Target: a minimum direct gap of 1.879 eV, within 0.050 eV, from a pool of 13 crystals that contain arsenic. Each run covers one candidate, using G0W0@PBEsol in VASP. Prior to these calculations, each structure was relaxed using r2SCAN. Each candidate's mean atomic mass is known beforehand and given below.

\begin{tabular}{lr}
\hline
candidate & mean atomic mass (u) \\
\hline
GaAlAs2 (R3m) & 61.64 \\
AlGaAsP (R3m) & 50.65 \\
Al2InAs2P (I-4m2) & 58.27 \\
Al3GaAs3P (R3m) & 50.80 \\
Al2AsP (Pmn2\_1) & 39.96 \\
GaBAs2 (P-4m2) & 57.59 \\
Cs3As (Fm-3m) & 118.41 \\
GaAlAs2 (P-4m2) & 61.64 \\
Al4AsP3 (Pm) & 34.47 \\
Al3GaSbAs3 (R3m) & 62.15 \\
AlGaIn2As4 (Cm) & 78.25 \\
GaAlAs2 (P3m1) & 61.64 \\
AlGaSbAs (R3m) & 73.35 \\
\hline
\end{tabular}

For crystals that contain arsenic, earlier results mostly pair a higher mean atomic mass with a smaller minimum direct gap. Candidates are picked with this in mind.

Starting from Cs3As, the calculated minimum direct gap is 1.639 eV.

The value lies below the target. Next is AlGaIn2As4, whose mean atomic mass of 78.25 u is lower, and it gives 0.873 eV.

With AlGaIn2As4, the value moved away from the target despite the rule of thumb. Since mean atomic mass does not settle it alone, the search continues. Since the result falls short, the next pick has a lower mean atomic mass: Al4AsP3 at 34.47 u, yielding 2.521 eV.

A linear estimate based on the last two results gives a mean atomic mass of about 51.53 u. Of the remaining crystals, Al3GaAs3P is closest at 50.80 u, and its result is 2.272 eV.

A straight line through the last two results puts the target at a mean atomic mass of about 76.57 u. Of the candidates left, AlGaSbAs comes nearest with 73.35 u, and it gives 1.075 eV.

The linear estimate from the last two results is a mean atomic mass of about 58.20 u. Al2InAs2P, with 58.27 u, is nearest among those left and gives 1.902 eV.

That matches the target of 1.879 eV, and the search among crystals stops here.